The aim was to find the biaxial strain in the (001) plane at which the density of Sr2ZrSnO6 (C2/m) reached 5.720 g/cm³, within 0.008 g/cm³. Each run was a SevenNet-0 calculation in SevenNet. Runs were possible only at -0.75, 0, +0.75 and +1.5 %.

A first run was made at 0 %, giving 5.673 g/cm³. At this point the result was too low. It is known that stretching a crystal usually lowers its density, so the search moved to -0.75 %. This gave 5.724 g/cm³. Since this lay within the tolerance, the search was complete.